**Pressure and the lattice parameter a of Y2GaInO6 (P-6m2)**

At which pressure does the lattice parameter a of Y2GaInO6 (P-6m2) reach 3.494 Å, within 0.004 Å? Calculations with PBEsol in Quantum ESPRESSO answer this. We can compute results at 0, 4, 8, 12 and 16 GPa, and at no other setting.

The first run, at 12 GPa, gives 3.515 Å. The value so far is too high. It is known that pressure usually shortens the lattice parameters. The next run therefore used 16 GPa and gave 3.495 Å. This meets the target of 3.494 Å within the tolerance. The search ends after two runs.